The aim is to find which of 15 crystals that contain niobium has a formation energy of -0.67 eV/atom, within 0.10 eV/atom. The formation energy is calculated for one candidate at a time with LDA in GPAW. From earlier calculations, the mean nearest-neighbour distance of each candidate is known. The values are given in the following table.

```
candidate          mean nearest-neighbour distance (Å)
NbAlCo2 (Heusler)                                 2.53
NbW3 (P4/mmm)                                     2.73
TaNbRu2 (Heusler)                                 2.70
NbAs2 (C2/m)                                      2.58
NbWS4 (P-3m1)                                     2.41
ScNbO4 (P2/c)                                     1.91
TaNbN2 (P2/m)                                     2.14
ZrNbN2 (P4/mmm)                                   2.21
TiNbMn4 (P6_3mc)                                  2.44
Nb3Sn (Pm-3n)                                     2.68
NbSi7C8 (P3m1)                                    1.89
ZrNbMoC2 (R3m)                                    2.16
NbO2 (fluorite)                                   2.12
TaNbCo6 (Fm-3m)                                   2.52
NbSeS (P6_3mc)                                    2.48
```

Among crystals that contain niobium, a larger mean nearest-neighbour distance has mostly gone together with a higher formation energy in earlier results, and the choice was made accordingly.

The first calculation is for TaNbRu2 and gives -0.19 eV/atom. The value exceeds the target. Next is NbAs2, whose mean nearest-neighbour distance is smaller, at 2.58 Å. The result is -0.61 eV/atom. With this result the search is complete: this crystal is the one required.